Search over pressure for a specified density of Sb4Te5Se (Cm)

The aim is to establish, by r2SCAN+D3(BJ) calculations in VASP, the pressure at which the density of Sb4Te5Se (Cm) equals 6.990 g/cm³ to within 0.040 g/cm³. For this study, calculations are possible at 0, 1, 2, 3 and 4 GPa and at no other setting.

We began at 0 GPa, which gives 6.178 g/cm³.

With the current result too low, the search moves to 2 GPa, because pressure raises the density. The new value is 6.681 g/cm³.

A straight line through the last two runs suggests 3.2 GPa. The nearest setting that can be used is 3 GPa, giving 6.859 g/cm³.

The last two runs, joined by a straight line, point to about 3.7 GPa. The run at 4 GPa, the nearest available, gives 7.014 g/cm³.

The result is within tolerance of the target of 6.990 g/cm³, and the search closes here.